Calculations with PBE in VASP 6.6.1 determine the strain along [001] under uniaxial stress that brings the transverse strain of KLaTi2O6 (Pmm2) to 0.224 % within 0.050 %. Only the settings -2.4, -1.2, +1.2 and +2.4 % are available for runs.

At +1.2 %: -0.216 %.

The result is too low, and a crystal that is stretched in one direction usually shrinks across it. The search therefore continues with -1.2 %, giving 0.232 %.

That matches 0.224 % within tolerance, and the search stops here, after two runs.